To see where the work function of ZrHfSe10 (single layer) comes to 5.10 eV within 0.01 eV, I varied the biaxial strain in its plane and calculated each case with vdW-DF-cx in SIESTA. Runs are possible only at -0.5, 0, +0.5 and +1 %.

The first calculation was at +1 %. It came out at 5.16 eV. The value from my first run was too high, and that run had used the last setting available in that direction. That left one side only, so I tried +0.5 % and got 5.10 eV. This meets the target of 5.10 eV within the tolerance, and I ended the search after two runs.